**Selection of a crystal with a prescribed density from crystals that contain oxygen**

This entry documents a search among 11 crystals that contain oxygen for a density of 2.1 g/cm³ (tolerance 0.1 g/cm³), evaluating candidates individually with SevenNet-0 in SevenNet. Listed below is the mean atomic mass of each candidate, which is known beforehand.

| candidate | structure | mean atomic mass (u) |
|---|---|---|
| CsRbCu2O4 | Amm2 | 51 |
| TiNbSn2O6 | P4/mmm | 47 |
| TiFe3O6 | R3 | 31 |
| Na3AuO | Pm-3m | 56 |
| ZnWO4 | P2/c | 52 |
| In2O3 | R-3 | 56 |
| Na2AlGaO4 | Pc | 26 |
| Al3InO6 | C2/m | 29 |
| AlPO4 | C222_1 | 20 |
| Cs2ScTa2O8 | P4/mmm | 62 |
| Mg2Zn3O5 | R-3m | 32 |

In earlier results for crystals that contain oxygen, the density was mostly higher when the mean atomic mass was higher. This tendency is used to select among the candidates. Mg2Zn3O5 is taken first. Its density comes out as 5.4 g/cm³. The value is above the target. Next comes a crystal with a lower mean atomic mass: AlPO4, at 20 u. Its result is 2.1 g/cm³. This value lies within the tolerance, which identifies the crystal sought. The search stops after two runs.